The target is a mean nearest-neighbour distance of 2.2768 Å for Ti2AlC (P6_3/mmc), with a tolerance of 0.0030 Å. We vary the pressure and calculate each setting with PBE in the unnamed code. For this question the available settings are 0, 3, 6, 9 and 12 GPa. Intermediate values cannot be run.

Our starting point is 0 GPa, which gives 2.3049 Å. The result so far is too high, and pressure usually brings the atoms closer together. On that basis the search continues with 6 GPa, which returns 2.2775 Å. With this result inside the tolerance, the search is complete. It took two runs in total.